Tuning the mean nearest-neighbour distance of Zr2Hf2CuAu (C2/m) by biaxial strain in the (010) plane

Runs with PBEsol in VASP 6.6.1 determine at which biaxial strain in the (010) plane the mean nearest-neighbour distance of Zr2Hf2CuAu (C2/m) comes to 2.8326 Å, within 0.0020 Å. Calculations can be run at -4.5, -3, -1.5 and 0 % only.

The first run, at -1.5 %, gives 2.8525 Å. So far the result is too high, and because stretching a crystal usually moves its atoms apart, the search moves to -4.5 %: 2.8256 Å. Since the target falls between the results at -4.5 % and -1.5 %, the next run is at -3 %: 2.8379 Å. The search ends without a match. The results for -4.5 % and -3 %, which are neighbours, bracket 2.8326 Å, yet both fall outside the tolerance. The closest is -3 % at 2.8379 Å, and linear interpolation puts the target near -3.6 %.